# Strain along [001] under uniaxial stress needed for a chosen mean nearest-neighbour distance in ZnCdO2 (P4/mmm)

For ZnCdO2 (P4/mmm), I need the strain along [001] under uniaxial stress that brings the mean nearest-neighbour distance to 2.238 Å, within 0.001 Å. The runs use HSE06 in the unnamed code. My choice is limited to 0, +1.2, +2.4 and +3.6 %.

I start at +1.2 %. It gives 2.255 Å.

Too high. One run does not show which way to go, so I try +3.6 %. It gives 2.238 Å. This result is within the tolerance, so no further runs are needed.